Among 13 crystals of two elements, I search for a minimum direct gap of 3.561 eV within 0.100 eV, using HSE03 in the unnamed plane-wave code for one candidate after another. The calculations start from structures previously relaxed with PBEsol.

The table gives the known mean atomic mass of each candidate.

```
candidate           mean atomic mass (u)
CdS (rock salt)                       72
InAs (zinc blende)                    95
ZrO2 (P4_2/nmc)                       41
ZrO2 (I4_1/amd)                       41
GeO2 (rutile)                         35
FeSe2 (Pnnm)                          71
ZrO2 (P2_1/c)                         41
BN (wurtzite)                         12
GaP (wurtzite)                        50
ScN (P6_3/mmc)                        29
GeO2 (P6_222)                         35
ZnO (wurtzite)                        41
TiO2 (I4/m)                           27
```

In earlier results for crystals of two elements, the minimum direct gap mostly falls as the mean atomic mass rises, so a higher mean atomic mass points to a smaller minimum direct gap. I picked candidates on that basis. Starting with GaP, I obtain a minimum direct gap of 2.029 eV. To bring the value up, I pick GeO2 (rutile), with a lower mean atomic mass (35 u), and get 3.290 eV. Too low, so next comes ScN with a lower mean atomic mass of 29 u, giving 2.059 eV. Contrary to the rule of thumb, ScN took the value further from the target. The mean atomic mass clearly does not decide everything, and I go on. Since the value is below the target, I choose BN, whose mean atomic mass is lower at 12 u. Its result is 9.701 eV. A linear estimate from the last two results points to a mean atomic mass near 26 u. The closest remaining candidate is TiO2, at 27 u, which gives 3.549 eV. The target is met by TiO2, at 3.549 eV, after five runs.